Calculations with PBE+D3(BJ) in GPAW are used to find at which pressure the lattice parameter b of HfSn2S6 (C2/m) comes to 3.601 Å, within 0.004 Å. Runs could be performed at 0, 1.5, 3, 4.5 and 6 GPa and at no other settings.

At 0 GPa, the first run yields 3.641 Å. Here the value was too high, and pressure usually shortens the lattice parameters. The next setting chosen on that basis was 3 GPa, giving 3.601 Å. Since this is within the tolerance of the target value, the search was complete after two runs.